We look for the biaxial strain in the (001) plane that brings the density of Si3Ge5 (Cm) to 4.57 g/cm³, within 0.01 g/cm³, using PET-OMAD-S calculations in UPET 0.3.1. Only the settings -4.5, -3, -1.5 and 0 % are available for calculation.

Starting at 0 %, we get 4.30 g/cm³. So far the result is too low, and physics points the way: stretching a crystal usually lowers its density. The search therefore tries -3 % and obtains 4.48 g/cm³. Fitting a straight line to the last two runs, we expect the target at about -4.5 %. The run at -4.5 %, the nearest setting, returns 4.57 g/cm³. This result lies close enough to the target of 4.57 g/cm³, and the search ends after three runs.